**Finding a crystal with a chosen density among crystals of space group Cm that contain oxygen**

This search goes through 14 crystals of space group Cm that contain oxygen to find one with a density of 6.0 g/cm³ within 0.1 g/cm³. The calculations use PBEsol in the unnamed plane-wave code, one crystal at a time.

The mean atomic mass of each candidate is already known and is listed in the following table.

| candidate | mean atomic mass (u) |
|---|---|
| TiNb2VO8 | 34.38 |
| La5YO9 | 61.83 |
| BaSr3CaO5 | 52.03 |
| LuAl2GaO6 | 39.47 |
| NbIn2SbO8 | 47.69 |
| Hf2NbWO8 | 63.48 |
| Ba3SrCaO5 | 61.97 |
| TiTaV2O8 | 38.22 |
| Ga2SiGeO7 | 32.01 |
| MgZn4S2O3 | 39.79 |
| AlGa2BiO6 | 47.14 |
| YScTa2O8 | 51.98 |
| CuSiO3 | 27.93 |
| HfGe5N4O6 | 43.35 |

Since earlier results for crystals of space group Cm that contain oxygen show that a higher mean atomic mass mostly goes with a higher density, the mean atomic mass serves as a guide in this search.

We start with TiTaV2O8, which gives 5.3 g/cm³. That is below the target, so we choose AlGa2BiO6, whose mean atomic mass of 47.14 u is higher. It gives 6.6 g/cm³. Following a straight line through the last two results, the target should lie near a mean atomic mass of 43.02 u. The closest remaining candidate, HfGe5N4O6 at 43.35 u, gives 6.4 g/cm³. This is too high, so a crystal with a lower mean atomic mass is next: LuAl2GaO6, whose mean atomic mass is 39.47 u. It gives 6.0 g/cm³. This crystal is the one sought, and the search ends with four runs in total.